Our question concerns ZnO (wurtzite): what share of Zn replaced by Al brings its lattice parameter c to 5.224 Å, give or take 0.001 Å? To find out, we run PBEsol calculations in the unnamed plane-wave code. Only 0, 4.17, 6.25 and 12.5 % are available as settings for the runs, and any answer must be chosen from among them.

At 4.17 %, where we start, the calculation gives 5.221 Å. This is too low, and from a single run we cannot tell which way to go, so we make a second run at 0 %. It gives 5.214 Å. A straight line through the last two runs reaches the target at about 6.0 %. The nearest available setting is 6.25 %, and it gives 5.226 Å. The search ends without a match. The neighbouring settings 4.17 % and 6.25 % give results on either side of the target of 5.224 Å, but neither falls within the tolerance. The closer of the two is 6.25 %, with 5.226 Å, and a straight line between the two results would reach the target at about 5.4 %.